**Setting the minimum optical phonon frequency of WSeS (P6_3mc) through the shear strain between [1-100] and [11-20]**

Which shear strain between [1-100] and [11-20] gives WSeS (P6_3mc) a minimum optical phonon frequency of 19 cm⁻¹, within 1 cm⁻¹? Runs with PET-MAD-S 1.6+D3(BJ) in UPET settle the question. Calculations are available only at the following settings: 0, +1.5, +3 and +4.5 %.

At +4.5 %, the first run yields 15 cm⁻¹. Since the first run sat at the edge of the available settings and fell short, the next run uses +3 % from the remaining side. The result is 19 cm⁻¹. This is within the tolerance, which ends the search after two runs.